Question: which biaxial strain in the (001) plane brings the volume per atom of Bi2S3 (Pnma) to 23.8 Å³, within 0.1 Å³? We use PET-OMat-S+D3(BJ) calculations in UPET to find out. Pick the setting from this list: -2.4, -1.2, 0, +1.2 and +2.4 %. Other values cannot be run.

Run 1 is at 0 %. We get 24.2 Å³. The value so far is too high. Since stretching a crystal usually gives it more volume, we move to -2.4 %. It gives 23.5 Å³. We draw a straight line through the last two results. It meets the target at about -1.4 %. We run at -1.2 %, the closest setting we have, and get 23.8 Å³. The result is within the tolerance. The search is done.

The following table gives each run from the steps above, in the order they were made.

```
strain (%)  volume per atom (Å³)
0                           24.2
-2.4                        23.5
-1.2                        23.8
```